At which biaxial strain in the (0001) plane does the density of Sc4Al2CuIr (R-3m) reach 5.54 g/cm³, within 0.01 g/cm³? Calculations with PBE in GPAW 26.7.0 answer this. Runs can only be done at -1, -0.5, 0, +0.5 and +1 %. Nothing in between is available.

The search begins at −0.5 %, with a result of 5.62 g/cm³. So far the result is too high. It is known that stretching a crystal usually lowers its density. This points to 0 % as the next setting, and it gives 5.58 g/cm³. The linear estimate from the last two runs puts the target near +0.50 %. We run at +0.5 %, the closest setting, and obtain 5.54 g/cm³. This lies within the tolerance, and the search ends.

Below, the runs discussed above are listed in the sequence in which they were performed.

| strain (%) | density (g/cm³) |
|---|---|
| −0.5 | 5.62 |
| 0 | 5.58 |
| 0.5 | 5.54 |